On the share of Br replaced by Cl required for a chosen mean nearest-neighbour distance in Cd3Br4F2 (I4/mmm)

For Cd3Br4F2 (I4/mmm), the mean nearest-neighbour distance is to be brought to 2.33 Å, within 0.01 Å, by varying the share of Br replaced by Cl. Calculations with PBEsol+D3(BJ) in SIESTA 5.4.2 supply the values. No setting other than 0, 50, 75 and 100 % is available for a run.

Starting at 0 %, the calculation returns 2.41 Å. A value too high at the extreme setting leaves settings on one side only. Of these, 50 % comes next. Its result is 2.36 Å.

A linear estimate from the last two results puts the target near 80 %. The closest setting available, 75 %, gives 2.35 Å. The direction was right and the step too short. At 100 %, further on, the value is 2.33 Å. This meets the tolerance. The search is complete.

All runs are collected in the following table, in chronological order.

```
share replaced (%)  mean nearest-neighbour distance (Å)
0                                                  2.41
50                                                 2.36
75                                                 2.35
100                                                2.33
```